### Matching a required work function within a set of films that contain zinc

This search targets a work function of 4.260 eV (within 0.100 eV) among 11 films that contain zinc. I calculate candidates one by one with PBE in VASP.

Earlier calculations give the mean nearest-neighbour distance for each candidate, as summarised below.

| candidate | crystal structure | film | mean nearest-neighbour distance (Å) |
|---|---|---|---|
| ZnCuS4(001) | P2_1/c | 5.9 Å | 2.1844 |
| ZnBe3O4(010) | Amm2 | 10.2 Å | 1.6270 |
| Zn3Be9S2O10(010) | – | 10 Å, S at the surface | 1.7285 |
| ZnIr2Si2(0001) | P-3m1 | 16.5 Å | 2.4282 |
| ZnTeO4(100) | Pnma | 14.6 Å | 1.9119 |
| Mg2ZnPd(110) | Heusler | 11.4 Å | 2.7430 |
| Mg5Zn2W7(100) | – | 12 Å, Zn at the surface | 2.6566 |
| ZnPt(110) | P4/mmm | 6.1 Å | 2.6563 |
| LaZnNi(10-10) | P-62m | 12.6 Å | 2.7091 |
| LaZn(110) | CsCl type | 5.3 Å | 3.0770 |
| NaYZnN2(100) | I4mm | 5.3 Å | 2.0065 |

In earlier results for films that contain zinc, candidates with a larger mean nearest-neighbour distance mostly showed a smaller work function. I choose the next candidate accordingly.

I begin with ZnTeO4(100) and find a work function of 5.948 eV. The value lies above the target, so I select LaZnNi(10-10), with a larger mean nearest-neighbour distance of 2.7091 Å. I find 2.716 eV. The last two results, joined by a straight line, place the target at a mean nearest-neighbour distance of roughly 2.3283 Å. I take ZnIr2Si2(0001), whose mean nearest-neighbour distance of 2.4282 Å is closest, and obtain 5.077 eV. Drawing a straight line through the two most recent results, I place the target at a mean nearest-neighbour distance of about 2.5254 Å. Among those left, ZnPt(110) (2.6563 Å) lies nearest and gives 4.689 eV. Since the value is too high, the next candidate should have a larger mean nearest-neighbour distance. I take Mg5Zn2W7(100) (2.6566 Å), which yields 3.811 eV. I conclude the search after five runs without finding the wanted crystal. The search rule, together with the computed values, places the required mean nearest-neighbour distance between 2.6563 Å and 2.6566 Å, and none of the candidates not yet tried lies there. Of all results, the value for ZnPt(110), 4.689 eV, came closest.